Finding the share of Se replaced by S that gives Cd4TeSe3 (Cm) the wanted mean nearest-neighbour distance

The question is simple to state: what share of Se replaced by S gives Cd4TeSe3 (Cm) a mean nearest-neighbour distance of 2.553 Å, to within 0.004 Å? Calculations with LDA in CP2K 2026.2 provide the answer. The settings at which I am able to carry out runs are 0, 33.3, 66.7 and 100 %.

My first run is at 0 %. The result is 2.639 Å.

My first run used a setting at the end of the range, and its value came out too high. Only settings on one side remain, so I try 33.3 % next, which gives 2.589 Å.

A linear estimate based on the last two runs gives about 57 %. Since 66.7 % is the nearest setting available, I run it and find 2.566 Å.

From the last two runs, a straight line suggests about 86 %. I take 100 %, the nearest available setting, which gives 2.550 Å.

This is within the tolerance, so the search ends here.